Searching crystals of space group Amm2 that contain oxygen for a target density of states near the Fermi level

We are looking for a crystal among 12 crystals of space group Amm2 that contain oxygen whose density of states near the Fermi level is 0.351 states/eV per atom, give or take 0.010 states/eV per atom. Each candidate is calculated separately with PBEsol in the unnamed code. The following table gives the known mean atomic mass for each candidate.

| candidate | mean atomic mass (u) |
|---|---|
| WGeO5 | 48 |
| BaSrRu2O6 | 52 |
| CaMg5GeSnO2 | 38 |
| K2TiTeO6 | 35 |
| NbWO5 | 51 |
| KScNb2O6 | 37 |
| MoSiO5 | 29 |
| IrWO5 | 65 |
| CaGeSnPb5O2 | 130 |
| ZrRuPb2O6 | 70 |
| TiWO5 | 45 |
| WMoO5 | 51 |

Earlier results for crystals of space group Amm2 that contain oxygen show that those with a higher mean atomic mass mostly have a higher density of states near the Fermi level. We use this to guide the choice. The search begins with K2TiTeO6. Its density of states near the Fermi level is 0.099 states/eV per atom. Since the result is too low, the next candidate should have a higher mean atomic mass. We take ZrRuPb2O6 (70 u) and get 0.350 states/eV per atom. With this result, the crystal we were after has been found.